To find at which biaxial strain in the (0001) plane the mean nearest-neighbour distance of Zn2CdHgTe4 (R3m) comes to 2.7038 Å, within 0.0007 Å, we ran calculations with PET-OMAD-S in UPET. Runs are possible at 0, +0.75, +1.5 and +2.25 % and at no other setting.

A first run at 0 % gives 2.6943 Å. The value so far is too low. Since stretching a crystal usually moves its atoms apart, the next run moves to +0.75 %, which gives 2.6992 Å. Drawing a straight line through the last two results gives about +1.45 % for the target. The closest setting that can be run is +1.5 %. It gives 2.7040 Å. With this result inside the tolerance, the search for 2.7038 Å is complete after three runs.